**Determination of the share of Sc replaced by Al at which ScN (rock salt) attains a target maximum zone-centre vibration frequency**

For ScN (rock salt), the share of Sc replaced by Al giving a maximum zone-centre vibration frequency of 664.3 cm⁻¹, with a tolerance of 10.0 cm⁻¹, was searched for. The calculations were carried out at the PBE level using VASP 6.6.1. Only the settings 0, 25, 50, 75 and 100 % can be used for the runs.

A first calculation was made at 50 %, yielding 615.9 cm⁻¹.

The first value lies below the target. To establish which way to proceed, a second run was carried out at 25 %. The result was 548.8 cm⁻¹.

Drawing a straight line through the last two points yields about 68 % for the target. The next run was therefore performed at 75 %, giving 690.8 cm⁻¹.

The target of 664.3 cm⁻¹ is bracketed by the results for 50 % and 75 %, two neighbouring settings, yet it is not met within the tolerance by either. Of the two, 75 % comes closest, with 690.8 cm⁻¹. If a straight line is drawn between the results, the target is reached at about 66 %.